The search covers 12 crystals that contain zirconium and looks for a formation energy of -0.924 eV/atom, allowing 0.100 eV/atom. Candidates are calculated singly with LDA, using CP2K. The following table gives the mean nearest-neighbour distance of the candidates, taken from calculations made earlier.

| candidate | structure | mean nearest-neighbour distance (Å) |
|---|---|---|
| ZrO2 | P4_2/nmc | 2.0695 |
| Zr10SiSb6As | P-31m | 2.7923 |
| ZrO2 | CdI2 type | 2.0907 |
| ZrHgS3 | R-3c | 2.4692 |
| Cs2ZrF6 | P-3m1 | 2.2158 |
| Zr2SnC | P6_3/mmc | 2.4712 |
| ZrCoSb | half-Heusler | 2.5907 |
| ZrSeS | P-3m1 | 2.5928 |
| ZrSeS | R3m | 2.5853 |
| ZrSe2 | P4_2/nmc | 2.6571 |
| ZrTi2N3 | C2/m | 2.1109 |
| MgZr2O5 | Cmcm | 2.0113 |

The choice is guided by earlier results for crystals that contain zirconium, where the formation energy is mostly higher when the mean nearest-neighbour distance is larger. The search starts with MgZr2O5, and the calculation gives -3.509 eV/atom. This is too low, so the next candidate should have a larger mean nearest-neighbour distance. The choice is ZrSeS (R3m), whose mean nearest-neighbour distance is 2.5853 Å, and it gives -1.415 eV/atom. The linear estimate from the last two results is a mean nearest-neighbour distance of about 2.7199 Å. Among those left, ZrSe2 lies closest (2.6571 Å) and gives -1.137 eV/atom. Following a straight line through the previous two results, the target should lie at a mean nearest-neighbour distance near 2.7121 Å. Of the crystals not yet calculated, Zr10SiSb6As (2.7923 Å) is closest, giving -0.926 eV/atom. With this value the crystal meets the requirement, and no further candidates need to be calculated.